The target is a Debye temperature of 217.3 K, within 6.0 K. The candidates are 14 crystals that contain arsenic. Each is calculated in turn with MACE-MPA-0 in MACE 0.3.16.

The volume per atom of every candidate is known from earlier calculations. It is shown below.

```
candidate           volume per atom (Å³)
KSr2AsCl2 (P-6m2)                  32.22
BaCo2SbAsO8 (R3)                   14.90
GaIn5Sb2As4 (Pm)                   30.72
In2BAsP2 (Imm2)                    22.01
Cd2AsI (R-3m)                      28.00
TaBe2SbAs4 (Pmm2)                  22.26
PbAs2O6 (P-31m)                    13.33
Ga5SbAs2P2 (R3m)                   23.64
GaIn3As4 (P-43m)                   28.23
Al3Ga2InAs6 (P31m)                 24.50
AlGa2As3 (Cc)                      23.65
Al5As2P2N (R3m)                    19.57
InAs (wurtzite)                    29.74
In4Sb3As (P-43m)                   34.51
```

For crystals that contain arsenic, volumes per atom and Debye temperatures mostly move in opposite directions in earlier results. So a larger volume per atom points to a lower Debye temperature. The choice follows this rule.

The search begins with KSr2AsCl2. It gives 198.3 K.

The result lies below the target. So we move to a smaller volume per atom. InAs, with 29.74 Å³, gives 220.4 K.

This crystal meets the target of 217.3 K. The search stops here.